At which share of Ta replaced by V does the bulk modulus of TaB2 (P6/mmm) reach 302 GPa, within 1 GPa? This is determined by calculations with PBEsol in VASP. Runs are possible only at the following settings: 0, 33.3, 66.7 and 100 %.

A first run at 100 % gives 299 GPa. Since the first run, at the outermost setting, came out too low, the search is confined to the settings on one side of it. The next run, at 33.3 %, gave 310 GPa. By a straight line through the two latest results, the target lies at about 82 %. The run at 66.7 %, nearest to it, gives 303 GPa. This falls within the tolerance, so no further settings were tried.